Task: find which of 11 crystals that contain zirconium has a band gap of 0.826 eV, within 0.050 eV. The band gap is calculated for one candidate at a time with r2SCAN+D3(BJ) in VASP 6.6.1.

The formation energy of each candidate is known from earlier calculations and is listed below.

| candidate | structure | formation energy (eV/atom) |
|---|---|---|
| ZrHfTaNbSe8 | Pm | -1.2162 |
| ZrHf3TeSe3S4 | Cm | -1.6480 |
| ZrTaSe4 | P-3m1 | -1.2061 |
| ZrTe5 | Cmcm | -0.5738 |
| Zr2Hf3S10 | C2/m | -1.8838 |
| ZrHfBr8 | P2 | -1.8222 |
| ZrSn3S8 | P2/m | -0.8692 |
| ZrHf2S6 | P-3m1 | -1.8852 |
| ZrSn3Se3S5 | P1 | -0.7743 |
| Zr3Se4S2 | P-3m1 | -1.6691 |
| ZrHfTaNbSe8 | P2/m | -1.2172 |

The choice of candidates follows a trend seen earlier for crystals that contain zirconium. Where the formation energy is higher, the band gap is mostly smaller.

The first candidate is ZrHfBr8. Its band gap comes out as 3.153 eV. The value exceeds the target. Next is ZrSn3Se3S5, which has a higher formation energy (-0.7743 eV/atom). Result: 0.751 eV. The last two results, joined by a straight line, point to a formation energy of roughly -0.8070 eV/atom. Next: ZrSn3S8 (-0.8692 eV/atom), result 0.886 eV. Status after three runs: no crystal found. The results and the search rule place the formation energy of the wanted crystal between -0.8692 eV/atom and -0.7743 eV/atom, and no remaining candidate has a formation energy there. Closest so far: ZrSn3S8, with 0.886 eV.